**Finding the biaxial strain in the (001) plane that gives CrRh3 (Cu3Au type) a chosen strain normal to the plane**

In this part I wanted to find out at which biaxial strain in the (001) plane the strain normal to the plane of CrRh3 (Cu3Au type) reaches −1.646 %, within 0.200 %. To answer this I ran calculations with MACE-MPA-0 in MACE. My calculations are limited to the settings -2, -1, +1 and +2 %.

At +1 %, where I began, the value came out as −0.857 %.

Because a crystal that is stretched in a plane usually gets thinner across it, and my value was too high, I tried +2 % next and obtained −1.753 %.

That is close enough to the target of −1.646 %, and the search ended after two runs.

From an interpolation between the runs, −1.646 % itself would be reached at about +1.88 %.